This search looks for the pressure that brings the density of C (diamond) to 3.584 g/cm³, with a tolerance of 0.006 g/cm³, using PBEsol calculations run in Quantum ESPRESSO. Only the settings 0, 4, 8, 12 and 16 GPa were available for the runs.

A first calculation at 12 GPa gives a value of 3.647 g/cm³. Because pressure raises the density, a result that is too high tells us which side of the range to try next. We therefore choose 4 GPa and obtain 3.586 g/cm³. The result is close enough to the target of 3.584 g/cm³, and the search stops after two runs.